Selecting among crystals of three elements by phonon-limited resistivity at 300 K

Among 15 crystals of three elements, we searched for one with a phonon-limited resistivity at 300 K of 32.1 μΩ cm, within 2.0 μΩ cm, calculating the phonon-limited resistivity at 300 K with r2SCAN in the unnamed plane-wave code for one candidate at a time. Prior calculations supplied the Fermi velocity for the candidates, which is tabulated as follows.

```
candidate              mean Fermi velocity (×10⁵ m/s)
Zr2CN (P-3m1)                                   5.357
ZnNiSb (half-Heusler)                           8.860
Hf2InC (R-3m)                                   6.791
TiNbMo2 (F-43m)                                 5.247
Ti2RuMo (Heusler)                               4.867
LiInSn (half-Heusler)                          11.420
BaAlSi (P-6m2)                                  4.734
AlCuPt2 (P4/mmm)                                6.583
Rh2WMo (P4/mmm)                                 7.390
HfRu2Ge (P4/mmm)                                2.680
InAgAu2 (I-4m2)                                11.539
TiAlCu2 (P4mm)                                  3.940
NiRuSi2 (P4mm)                                  2.739
Hf2GaC (R-3m)                                   6.695
TiMoC2 (P-3m1)                                  3.508
```

Among crystals of three elements, a higher Fermi velocity had mostly gone with a lower phonon-limited resistivity at 300 K in earlier results, and this was used to select the next candidate.

The first candidate was LiInSn, with a calculated phonon-limited resistivity at 300 K of 21.4 μΩ cm.

The result fell short of the target, so a candidate with a lower Fermi velocity was calculated next. For Rh2WMo, with 7.390 ×10⁵ m/s, the result was 7.5 μΩ cm.

Contrary to the guiding tendency, the result for Rh2WMo moved away from the target. Factors other than the Fermi velocity evidently played a role, and the search continued. Since the value fell short of the target, the next candidate was chosen with a lower Fermi velocity. The calculation for TiAlCu2 (3.940 ×10⁵ m/s) yielded 21.3 μΩ cm.

To raise the result, we selected HfRu2Ge, whose Fermi velocity of 2.680 ×10⁵ m/s was lower, and obtained 31.2 μΩ cm.

This crystal was accordingly the one sought, and no further candidates were examined after four runs.